The target is a volume per atom of 13.65 Å³ for CeNi4Si (Cmmm), with a tolerance of 0.02 Å³. The setting to be varied is the biaxial strain in the (001) plane. All runs use PBE in VASP. Only the settings -1.5, -0.75, 0, +0.75 and +1.5 % can be computed. Values between them are not available.

A first calculation at 0 % yields 13.90 Å³. So far the result is too high. It is known that stretching a crystal usually gives it more volume. The search therefore moves to -0.75 %. The value there is 13.78 Å³. A straight line through the two latest results suggests about -1.56 %. Since -1.5 % is the nearest setting, we run there. It gives 13.66 Å³. That value falls within the tolerance, and the search stops here.

The runs described so far are gathered in the table below, in their original order.

```
strain (%)  volume per atom (Å³)
0                          13.90
-0.75                      13.78
-1.5                       13.66
```